## Finding a target maximum zone-centre phonon frequency without LO shift among crystals that contain nitrogen

The question is which of these 12 crystals that contain nitrogen has a maximum zone-centre phonon frequency without LO shift of 627.9 cm⁻¹, within 10.0 cm⁻¹. The maximum zone-centre phonon frequency without LO shift is calculated with PET-OMat-S in UPET, one candidate at a time. The mean nearest-neighbour distance of each candidate is already known from earlier calculations:

| candidate | mean nearest-neighbour distance (Å) |
|---|---|
| GaInN2 (P3m1) | 2.0285 |
| Hf3Si3N8 (R-3m) | 1.9008 |
| Zr2NbCN2 (I4mm) | 2.2476 |
| Ta3NbN4O4 (Cm) | 1.9654 |
| AlGa2BN4 (P-42m) | 1.7558 |
| RuWCN (P-6m2) | 2.1522 |
| Ti5Nb2N7 (C2/m) | 2.1186 |
| RbTiCuN2 (P-4m2) | 2.2156 |
| Sc2AlIn2N5 (R3m) | 2.2297 |
| CdGeN2 (R-3m) | 1.8850 |
| Hf3Ti2WN6 (Pm) | 2.1612 |
| Sc3InN (Pm-3m) | 2.4216 |

Earlier results for crystals that contain nitrogen show that those with a larger mean nearest-neighbour distance mostly have a lower maximum zone-centre phonon frequency without LO shift. That guides the choice of the next candidate.

The first candidate is AlGa2BN4, with a maximum zone-centre phonon frequency without LO shift of 739.2 cm⁻¹. To bring the value down, the next candidate has a larger mean nearest-neighbour distance: Hf3Si3N8 (1.9008 Å). The result is 836.2 cm⁻¹. The result for Hf3Si3N8 moved away from the target, against the rule of thumb, so the mean nearest-neighbour distance is not all that matters here. The search goes on. To bring the value down, the next candidate has a larger mean nearest-neighbour distance: Hf3Ti2WN6 (2.1612 Å). The result is 599.8 cm⁻¹. Linearly, the last two results point to a mean nearest-neighbour distance near 2.1302 Å. The next candidate is Ti5Nb2N7, whose mean nearest-neighbour distance of 2.1186 Å is nearest, and it gives 595.7 cm⁻¹. This run on Ti5Nb2N7 did not follow the expected trend, so the mean nearest-neighbour distance is not the only thing that counts. The search continues. Since the value falls short, a candidate with a smaller mean nearest-neighbour distance comes next. That is GaInN2 (2.0285 Å), which gives 620.9 cm⁻¹. That result is within the tolerance of the target, so this is the crystal the search was after.